The question here is which strain along [11-20] under uniaxial stress gives K2SnAs2S6 (P-3) a volume per atom of 25.16 Å³, within 0.01 Å³, and we settled it with PBEsol calculations in VASP 6.6.1. Calculations are available only at -1.5, -0.75, 0, +0.75 and +1.5 %, so the answer is limited to these settings.

A first calculation at 0 % yields 25.30 Å³.

Given that stretching a crystal usually gives it more volume, a value that is too high points toward -1.5 %, and the run there gave 25.16 Å³. This lies within the tolerance around the target of 25.16 Å³, so the search ends after two runs.